The task in this entry is to find, among 12 crystals of three elements, one whose effective electron mass is 0.364 mₑ within 0.030 mₑ. Each candidate is calculated separately with PBE in CP2K. The structures used here had been relaxed beforehand with PBEsol, not with the method of the calculations themselves. The following table collects the minimum direct gaps of the candidates, taken from earlier calculations.

| candidate | structure | minimum direct gap (eV) |
|---|---|---|
| Al2SbAs | F-43m | 0.504 |
| Si4Ge5Sn | Cm | 0.610 |
| Cd3Te2Se | Cm | 0.629 |
| Ru3OsAs8 | C2/m | 0.680 |
| Sc3InO6 | Cm | 3.728 |
| ScGaO3 | R3c | 3.978 |
| NaLi2F3 | P2/m | 7.631 |
| ZnSiN2 | Pna2_1 | 3.848 |
| AlGa4P5 | R3m | 1.816 |
| NaLiS2 | P6_3/mmc | 0.882 |
| AlGa4Sb5 | I-4 | 0.381 |
| Li5PO | F-43m | 0.664 |

Earlier results for crystals of three elements show that those with a larger minimum direct gap mostly have a larger effective electron mass, and I use this to guide the choice. The first candidate is ScGaO3, and its effective electron mass comes out as 0.493 mₑ. The value exceeds the target. Next comes ZnSiN2, with a smaller minimum direct gap of 3.848 eV, and it gives 0.369 mₑ. This crystal meets the target of 0.364 mₑ, so the search ends here.